Finding the biaxial strain in the (001) plane that gives TiWO4 (I-4m2) the wanted density

The question here is at which biaxial strain in the (001) plane the density of TiWO4 (I-4m2) reaches 7.16 g/cm³, within 0.03 g/cm³. Calculations with PBE in CP2K are used to answer it. Only the settings -1.5, 0, +1.5 and +3 % can be used for the calculations.

We start at -1.5 %, which gives 7.52 g/cm³. So far the result is too high. It is known that stretching a crystal usually lowers its density, and this points to +1.5 % as the next setting. That run gives 7.17 g/cm³. With this result inside the tolerance, the search for 7.16 g/cm³ is complete after two runs.